Among 8 crystals of space group P6_3/mmc that contain phosphorus, one with a minimum direct gap of 0.979 eV, within 0.060 eV, was sought. Each candidate was calculated in turn with HSE06@PBE in GPAW. Before these calculations, the structures had been relaxed with PBEsol.

The table below lists the known mean atomic mass of each candidate.

| candidate | mean atomic mass (u) |
|---|---|
| CaIn2P2 | 66.3 |
| SrLiP | 41.8 |
| SrIn2P2 | 75.8 |
| SrAgP | 75.5 |
| Ba3BPO3 | 62.7 |
| K3P | 37.1 |
| Li3P | 12.9 |
| BaIn2P2 | 85.8 |

The choice was guided by earlier results for crystals of space group P6_3/mmc that contain phosphorus, in which a higher mean atomic mass mostly went with a smaller minimum direct gap.

For SrLiP, the first candidate, the minimum direct gap came out as 2.269 eV. Since the value exceeded the target, SrAgP, with its higher mean atomic mass of 75.5 u, was taken next, giving 1.071 eV. Drawing a straight line through the last two results gave a mean atomic mass of about 78.1 u. SrIn2P2, at 75.8 u, was closest among those left and gave 1.010 eV. This one fell within the tolerance and was taken as the result of the search for 0.979 eV.